Here it is shown how the biaxial strain in the (001) plane can be found at which the volume per atom of AlF3 (ReO3 type) equals 11.59 Å³ to within 0.04 Å³. Each run is a calculation with LDA in Quantum ESPRESSO. The choice of settings is limited, since a run can be set up only at -2, -1, 0, +1 and +2 %.

At 0 %, the first run gives 11.39 Å³.

A value that is too low has been obtained. As stretching a crystal usually gives it more volume, the next run is made at +2 %. This run yields 11.80 Å³.

By a linear estimate through the last two points, about +1.0 % would be needed. The run is therefore made at +1 %, the nearest available setting, and gives 11.59 Å³.

The result is close enough to the target, 11.59 Å³, and no further runs are needed. In total, three runs were made.

In the following table, the runs are shown in the sequence in which they were made.

| strain (%) | volume per atom (Å³) |
|---|---|
| 0 | 11.39 |
| 2 | 11.80 |
| 1 | 11.59 |